The task is to find the biaxial strain in the (001) plane that gives Li2CuSb (F-43m) a minimum direct gap of 0.989 eV. The result may differ from the target by 0.007 eV. Each run uses PBEsol in VASP. Runs can be carried out at -1, 0, +1 and +2 % and at no other settings.

A first calculation at 0 % yields 1.040 eV. This value is too high. One run does not show which way to go. A second run is therefore made at -1 %. It gives 1.085 eV. By a linear estimate, the target lies at about +1.1 %. We take the nearest available setting, +1 %. The result is 0.990 eV. This is within the tolerance of the target. The search stops here.